The aim of this part of the work was to locate the share of Cl replaced by Br for which the formation energy of YTaCl8 (P2) equals −1.684 eV/atom within a tolerance of 0.010 eV/atom. The calculations were carried out with PBE+D3(BJ) in GPAW. Since runs are possible only at 0, 37.5, 50, 87.5 and 100 %, the answer is restricted to these values.

The search started from 100 %, which gives a value of −1.506 eV/atom. With the first run at the edge of the range giving too high a value, the search could continue in one direction only, and the run at 87.5 % then gave −1.541 eV/atom. The straight line defined by the last two results crosses the target at approximately 36 %, so the next run was made at 37.5 %, the nearest available setting. It yields −1.685 eV/atom. This is close enough to the target of −1.684 eV/atom to fall within the tolerance, which ended the search.